The degree of spin polarisation near the Fermi level of crystals that contain iridium: picking a crystal that meets a target

We are looking for a degree of spin polarisation near the Fermi level of 15.6 %, within 1.0 %, among 8 crystals that contain iridium. The degree of spin polarisation near the Fermi level is calculated for one crystal at a time, with PBEsol in FLEUR. Before these calculations, the crystal structures had been relaxed with r2SCAN. To guide the choice, we use the mean atomic mass, which is known for all candidates:

| candidate | mean atomic mass (u) |
|---|---|
| Al4CoPtIr2 (Cmmm) | 93 |
| AlCoCuIr (P3m1) | 85 |
| MnGa4Ir3 (Im-3m) | 114 |
| Fe2IrSn (F-43m) | 106 |
| CoNiCuIr (P3m1) | 93 |
| CoCuRhIr (P3m1) | 104 |
| CoCuAgIr (P3m1) | 106 |
| Ga4CoIr3 (Im-3m) | 114 |

This trend holds for crystals that contain iridium in earlier results: a higher mean atomic mass mostly comes with a higher degree of spin polarisation near the Fermi level. It helps us decide which candidate to try.

First up is AlCoCuIr, with a result of 9.2 %. Being below the target, the result points to a higher mean atomic mass. For Al4CoPtIr2 (mean atomic mass 93 u), the calculation gave 2.4 %. Contrary to what we expected, Al4CoPtIr2 is further from the target. Clearly, more than the mean atomic mass matters. Since the result is too low, CoCuRhIr comes next. Its mean atomic mass of 104 u is higher. The calculation gives 14.6 %. This crystal fits the target, and the search is done.